I was looking for one among 12 point defects in crystals that contain aluminium with a substitution energy of 1.39 eV, to within 0.08 eV. Each candidate was calculated in turn in VASP using r2SCAN.

Earlier calculations had given the distance to the site's neighbours for every candidate, listed below.

```
candidate,crystal structure,defect,mean distance to neighbours (Å)
MnAl2Ni3,P4/mmm,"Ga-doped, cell of 24 atoms",2.599
BaAl2Sb2O7,R32,"Ga-doped, cell of 48 atoms",1.838
MnAl2O4,spinel,"Fe-doped, cell of 56 atoms",1.981
AlAs,zinc blende,"Si-doped, cell of 54 atoms",2.430
Al3In2As3P2,R3m,"Te-doped, cell of 30 atoms",2.739
Al3In2AsP4,R3m,"Sn-doped, cell of 40 atoms",2.535
Ti4Nb3Al9,P4/mmm,"Mg-doped, cell of 32 atoms",2.860
AlIn3P4,P-43m,"Si-doped, cell of 32 atoms",2.309
AlIr,CsCl type,"Si-doped, cell of 32 atoms",2.551
Al2O3,R-3c,"Cl-doped, cell of 40 atoms",2.220
AlIn5N6,P3m1,"As-doped, cell of 36 atoms",2.499
Al10WMo,P312,"Sn-doped, cell of 36 atoms",2.847
```

Earlier results for point defects in crystals that contain aluminium showed that those with a larger distance to the site's neighbours mostly had a lower substitution energy, so I used that to guide the choice.

I started with Si-doped AlIn3P4, which gave 2.38 eV.

Since the value was too high, I went for Si-doped AlAs, with a larger distance to the site's neighbours of 2.430 Å. It came out at 2.56 eV.

The step to Si-doped AlAs led away from the target, against expectation, so the distance to the site's neighbours did not tell the whole story. The search continued. Since the value was too high, I went for Ga-doped MnAl2Ni3, with a larger distance to the site's neighbours of 2.599 Å. It came out at 1.87 eV.

From a linear estimate based on the last two results, the target corresponded to a distance to the site's neighbours of roughly 2.717 Å. The closest remaining candidate was Te-doped Al3In2As3P2, at 2.739 Å, which gave 1.35 eV.

The answer was Te-doped Al3In2As3P2, at 1.35 eV against a target of 1.39 eV, found after four runs.